For AlGaIn2O6 (P-6m2), the mean nearest-neighbour distance should reach 1.9768 Å, within 0.0020 Å. The pressure needed is found with SevenNet-l3i5 in SevenNet. The choice is limited to 0, 3, 6 and 9 GPa, since runs are possible only there.

The search starts at 0 GPa, which gives 1.9839 Å. 6 GPa comes next and gives 1.9614 Å. It was chosen because the value so far is too high and pressure usually brings the atoms closer together. Through the last two results, a straight line meets the target at about 1.9 GPa, so the next run is at 3 GPa. It gives 1.9723 Å. Between 0 GPa and 3 GPa no further setting exists, although the target of 1.9768 Å falls between their results. Neither is close enough. 3 GPa comes closest, at 1.9723 Å, and a straight line through both results reaches the target at roughly 1.8 GPa.